The bulk modulus we want: a search through crystals of space group Pm

I search 14 crystals of space group Pm for a bulk modulus of 187 GPa, within 6 GPa. Each candidate gets its own PET-OMAD-S calculation in UPET.

Here is the volume per atom for each candidate, as known from earlier calculations.

| candidate | volume per atom (Å³) |
|---|---|
| Zr2PdPtSi4 | 15.413 |
| Al4Ga3In3Sb10 | 30.488 |
| Al2Ga2In4Sb5As3 | 29.235 |
| ScAl6GaN8 | 11.016 |
| ScHfTi2Si4 | 15.774 |
| Ga3In5Sb5P3 | 28.632 |
| ScNbVMo | 16.386 |
| ZrTiTa2Si4 | 15.379 |
| Al3GaSb4 | 28.976 |
| Ge2TeSe | 24.655 |
| HfTi3Si2Ge2 | 15.636 |
| Sc2ZnSnN4 | 13.770 |
| Al5GaN6 | 10.640 |
| Si12GeC3 | 16.045 |

Among crystals of space group Pm, a larger volume per atom mostly goes with a lower bulk modulus, according to earlier results. That guides which candidate I try.

I start with ScNbVMo, which gives 135 GPa.

Too low, so I move to a smaller volume per atom. Al5GaN6 has 10.640 Å³ and comes out at 192 GPa.

This meets the target 187 GPa within the tolerance, and the search ends with this crystal.